The search covers 14 crystals of space group I-42m. The goal is a longitudinal speed of sound within 0.2 km/s of 4.8 km/s, computed with PBEsol in GPAW for one candidate after another.

The following table gives the mean atomic mass, already known, for each candidate.

| candidate | mean atomic mass (u) |
|---|---|
| Zn2AlAgS4 | 49.2 |
| Cs2HgSnTe4 | 136.9 |
| Si7Sn | 39.4 |
| Mg2InCuS4 | 44.4 |
| AlGaTl2Se4 | 102.7 |
| Al4As3P | 45.5 |
| Si7Ge | 33.7 |
| Ga2CdGeAs4 | 78.0 |
| Al4Sb3As | 68.5 |
| TiAg4S4 | 67.5 |
| LiAlCd2Te4 | 96.1 |
| K2GaInSe4 | 72.3 |
| Mg2AlCuS4 | 33.4 |
| K2AlInTe4 | 91.3 |

In earlier results on crystals of space group I-42m, the longitudinal speed of sound was mostly lower for those with a higher mean atomic mass. This trend guides the choice.

Al4As3P is calculated first and gives 6.2 km/s.

The result lies above the target. A crystal with a higher mean atomic mass comes next, Al4Sb3As (68.5 u), and gives 4.9 km/s.

This crystal is the match, and the search concludes.